Finding the pressure at which TaAlO4 (Cmmm) reaches a target lattice parameter c

For TaAlO4 (Cmmm), the pressure is sought at which the lattice parameter c equals 2.9732 Å to within 0.0010 Å. The runs use PBEsol in VASP. Calculations can be done at 0, 3, 6 and 9 GPa and at no other setting.

At 0 GPa, the first run gives 2.9835 Å. It is known that pressure usually shortens the lattice parameters. With the current value too high, the search continues at 6 GPa, which yields 2.9686 Å. A straight line through the two latest results crosses the target near 4.1 GPa. The closest available setting is 3 GPa, and it yields 2.9760 Å. No available setting meets the target. The target of 2.9732 Å falls between the results of the neighbours 3 GPa and 6 GPa, neither of which is close enough, and the nearer one is 3 GPa at 2.9760 Å. Linear interpolation places the target at about 4.1 GPa.